# A worked search through crystals that contain silicon for a given density

The question is which of 12 crystals that contain silicon has a density of 8.933 g/cm³, within 0.300 g/cm³. It is answered by calculating the density of the candidates one by one, with PBEsol in Quantum ESPRESSO 7.5. For all candidates, the mean atomic mass is known in advance. It is given in the table below.

```
candidate,structure,mean atomic mass (u)
PdRuSiGe,Pmn2_1,77
SiGeO4,P6_3mc,27
SiGe,Cm,50
W2MoSi6,C222,70
Si3Ge3N8,Pm,30
NbV2Si6,C222,40
Si2CN4,Aea2,18
ZrTi2NbSi4,Pmmm,49
HfSi3GeSnN8,Pm,40
Si3Ge3N8,P-6,30
SiGeO4,P-42_1m,27
NiRuSi4,C2/m,45
```

The choice of candidates can be guided by earlier results for crystals that contain silicon. In those, the density was mostly higher when the mean atomic mass was higher. The search is started with SiGeO4 (P-42_1m). Its density comes out as 5.285 g/cm³. A higher mean atomic mass should bring the value up, so SiGe is chosen, with 50 u. Its result is 3.929 g/cm³. The rule of thumb does not hold for SiGe: its result has moved away from the target. Other factors besides mean atomic mass must play a part, and the search is continued. A higher mean atomic mass should bring the value up, so PdRuSiGe is chosen, with 77 u. Its result is 8.903 g/cm³. The crystal that was sought has thus been found.